The question is which of 15 crystals that contain germanium has a minimum direct gap of 4.30 eV, within 0.20 eV. I calculate the minimum direct gap for one candidate at a time with HSE06 in VASP 6.6.1. For the structures, I used those obtained earlier by relaxation with PBEsol. Known beforehand is the mean atomic mass of each candidate, as listed here:

```
candidate              mean atomic mass (u)
Hf3GeO8 (P2/m)                           61
Ti2GeO6 (C2)                             29
GeO2 (P4_2/mnm)                          35
TiPtGe (half-Heusler)                   105
Si3GeC4 (P3m1)                           26
GeO2 (P4_32_12)                          35
GeO2 (I4_1/amd)                          35
GeSnSeS (R3m)                            76
Zn3GeO4 (Cm)                             42
TiPdGe (half-Heusler)                    76
ScTaGe2O6 (Pmm2)                         47
Ge3Te2S (Cm)                             84
Al2GeO5 (Pnma)                           26
ZnCdGe4O10 (Amm2)                        39
Mg4GeSnO8 (P2/m)                         30
```

Earlier results for crystals that contain germanium show that those with a higher mean atomic mass mostly have a smaller minimum direct gap. I use this to guide the choice of the next candidate. I start with GeO2 (P4_2/mnm). Its minimum direct gap comes out as 3.57 eV. With the result below the target, I go to a lower mean atomic mass and calculate Si3GeC4 (26 u). It gives 4.33 eV. The result is close enough to 4.30 eV, so this crystal is my answer.